**The density of In2PN (P3m1) as a function of biaxial strain in the (10-10) plane: work so far**

Using r2SCAN in VASP, we search for the biaxial strain in the (10-10) plane that brings the density of In2PN (P3m1) to 5.62 g/cm³, accepting any result within 0.01 g/cm³. We can run the calculation at -0.8, 0, +0.8 and +1.6 %, but not at settings between these values.

The search begins at 0 %, with a result of 5.59 g/cm³. Our current value was too low. Physics helps here: stretching a crystal usually lowers its density. That fixes the side of the next setting, -0.8 %, and the run there gave 5.64 g/cm³. We stopped here with no setting inside the tolerance. The results for -0.8 % and 0 %, two neighbouring settings, lie on either side of 5.62 g/cm³. The closest is -0.8 % with 5.64 g/cm³, and a straight line between the two points reaches the target near -0.48 %.